Finding the crystal among crystals of space group I-4m2 with the wanted minimum optical phonon frequency

This search goes through 9 crystals of space group I-4m2 looking for a minimum optical phonon frequency of 15.6 cm⁻¹, within 3.0 cm⁻¹. We run r2SCAN in GPAW on one candidate at a time.

We already have the volume per atom for all candidates from earlier work, as follows.

| candidate | volume per atom (Å³) |
|---|---|
| Cd3Se2S | 27.55 |
| Hg3Te2Se | 33.54 |
| SiGe5 | 22.40 |
| Hg3Se2S | 28.61 |
| Ga3Sb2As | 26.70 |
| In3Sb2As | 32.65 |
| Zn3Se2S | 21.46 |
| Cd2HgS3 | 25.64 |
| Lu2H2C | 19.66 |

We lean on earlier results for crystals of space group I-4m2, in which a larger volume per atom mostly goes together with a lower minimum optical phonon frequency.

First up is In3Sb2As, with a minimum optical phonon frequency of 40.8 cm⁻¹.

The value is too high, so we went for Hg3Te2Se, which has a larger volume per atom of 33.54 Å³. It gives 15.2 cm⁻¹.

This is the one we were looking for, found after two runs.